Target: a lattice parameter a of 2.288 Å for Be (hcp), within 0.050 Å. Setting varied: share of Be replaced by Zr. Method: PBE in VASP. The data set covers 0, 16.7, 83.3 and 100 % and no other settings.

The search begins at 100 %, with a result of 3.233 Å.

The first run used a setting at one end of the range. Its result was too high. Only settings on one side are left. The next run uses 83.3 % and gives 3.175 Å.

Still short of the target. We continue in the same direction to 16.7 %, which gives 2.421 Å.

A linear estimate places the target at about 5 %. So the next run is at 0 %, which gives 2.265 Å.

The result is within the tolerance, so no further run is needed.